**Biaxial strain in the (0001) plane as a handle on the band gap of K2GeF6 (P-3m1)**

In this exercise, the biaxial strain in the (0001) plane is varied until the band gap of K2GeF6 (P-3m1) lies within 0.01 eV of 5.90 eV. The band gap is calculated with PBEsol in VASP 6.6.1. For this exercise, the available settings are limited to -1.2, 0, +1.2 and +2.4 %.

We start at 0 % and obtain 6.03 eV. The value is too high. One run alone does not tell the direction, so we try +2.4 % next and get 5.91 eV. That is close enough to 5.90 eV to lie within the tolerance, so the search stops after two runs.